# Tuning the minimum direct gap of MgIr2O4 (spinel) by varying the biaxial strain in the (001) plane

This search looked for the biaxial strain in the (001) plane that gave MgIr2O4 (spinel) a minimum direct gap of 2.412 eV, within 0.005 eV. The minimum direct gap was calculated with mBJ, using VASP. All crystals had first been relaxed with PBEsol, and these structures were then used for the calculations. We were able to run the calculations at 0, +1, +2 and +3 % and at no other settings.

A first run was made at 0 %. It gave 2.512 eV. The value from the first run was too high, and that run had been made at one end of the range of settings. This left only settings on one side, and of these +2 % was run next, giving 2.484 eV. The change went the right way but fell short of the target, so I went further, to +3 %. It gave 2.415 eV. This result was close enough to the target of 2.412 eV, and the search was stopped after three runs.